A search was undertaken among 8 crystals of space group P2_1/c for a minimum direct gap of 5.70 eV, within 0.10 eV. Candidates are treated individually, with r2SCAN in VASP.

The candidates and their formation energies, as known from earlier calculations, are summarised below.

```
candidate  formation energy (eV/atom)
LaLuAl2O6                      -3.409
TiSiO4                         -3.068
Pb2O3                          -1.136
HfZn2SiO6                      -2.607
Y2Si2O7                        -3.555
RhP2                           -0.740
GeSnO4                         -1.848
YScAl2O6                       -3.419
```

Among crystals of space group P2_1/c, earlier results indicate that a higher formation energy mostly goes with a smaller minimum direct gap. The selection of candidates is guided accordingly.

The search started from RhP2, for which the calculated minimum direct gap is 0.85 eV.

As the value is too low, the search moved to a lower formation energy, taking YScAl2O6 (-3.419 eV/atom). The outcome was 3.89 eV.

The last result is too low, so a crystal with a lower formation energy was taken next: Y2Si2O7, with a formation energy of -3.555 eV/atom. It gave 5.67 eV.

This crystal meets the requirement, and the search is accordingly closed.